### Screening crystals that contain tellurium for a target formation energy

Which of 14 crystals that contain tellurium has a formation energy of -0.66 eV/atom, within 0.02 eV/atom? We calculate the formation energy one candidate at a time with MACE-MPA-0 in MACE. Each candidate's mean nearest-neighbour distance, taken from earlier calculations, is listed in the table.

| candidate | structure | mean nearest-neighbour distance (Å) |
|---|---|---|
| PdTe | NiAs type | 2.8371 |
| Ge2Sb2Te5 | Cm | 2.8483 |
| Ta3Te2 | Aem2 | 2.7821 |
| Zn2CdTe2O | Cm | 2.2814 |
| MgZnHgTe3 | Imm2 | 2.7725 |
| CdHg4TeS4 | R3m | 2.6227 |
| Cs2K3CuTeO2 | P-4m2 | 2.6211 |
| Zn3Be3Te4Se2 | P1 | 2.4109 |
| GaInTe2 | I222 | 2.9127 |
| MnGe3Te4 | Cmmm | 2.9568 |
| Sn2Pb2Te3Se | Pmmm | 3.1690 |
| Ag2GePbTe4 | Ama2 | 2.7385 |
| Hg2TeSe | Amm2 | 2.7866 |
| Zn6Cd6TeSe2S9 | P31m | 2.4391 |

Earlier results for crystals that contain tellurium show that a larger mean nearest-neighbour distance mostly goes with a higher formation energy, which guides the choice.

1. We start with Ta3Te2, whose formation energy comes out as -0.20 eV/atom.
2. Since the value lies above the target, we turn to Zn6Cd6TeSe2S9, whose mean nearest-neighbour distance is smaller at 2.4391 Å. It gives -0.67 eV/atom.

This crystal is the one sought, and the search ends.